Using r2SCAN in the unnamed plane-wave code, I look for the share of Ti replaced by Pb at which Ti2AlN (P6_3/mmc) reaches a distance to the site's neighbours of 2.8741 Å, within 0.0800 Å. Available settings: 0, 2.78, 6.25 and 25 %. Calculations at other settings are not possible.

Run one, at 2.78 %: 2.6614 Å. The value falls short of the target. With only one run I cannot tell which way to go, so I try 25 %, which gives 3.0810 Å.

A linear estimate from the two latest runs gives about 14.0 %. The closest setting I can use is 6.25 %. It gives 2.6906 Å. I stop here without a hit. The target, 2.8741 Å, falls between the results for the adjacent settings 6.25 % and 25 %, and neither result is close enough. I record 6.25 % as the closest, with 2.6906 Å, and a linear estimate of about 15.1 % for the point where 2.8741 Å would be reached.